Question: which of these 11 crystals that contain hafnium reaches a mean nearest-neighbour distance of 2.010 Å, within 0.020 Å? I answer it by calculating candidates one by one with SevenNet-l3i5 in SevenNet. The mean atomic mass of each candidate is already known and listed below.

| candidate | structure | mean atomic mass (u) |
|---|---|---|
| ZrHf2GeO8 | Pm | 54 |
| HfVN2 | Pmma | 64 |
| HfCoSi | half-Heusler | 89 |
| Sr2ZrHfO6 | Fm-3m | 54 |
| ZrHfSe4 | P2_1/m | 98 |
| HfTi3S8 | Cmmm | 48 |
| HfCoNiSi2 | C2/m | 70 |
| ZrHfN2 | C2 | 74 |
| HfTi2VO8 | P-1 | 38 |
| Hf3VO8 | C2/m | 60 |
| Mg2HfGeO6 | R3 | 40 |

In earlier results for crystals that contain hafnium, the mean nearest-neighbour distance is mostly larger when the mean atomic mass is higher. This tells me which candidate to try.

My first choice is ZrHfN2, which gives 2.251 Å.

To bring the value down I need a lower mean atomic mass, so I calculate ZrHf2GeO8 (54 u) and find 1.976 Å.

The value is too low, so the next candidate is Hf3VO8, with a higher mean atomic mass of 60 u. It yields 2.020 Å.

The result is within the tolerance, so this is the crystal I wanted.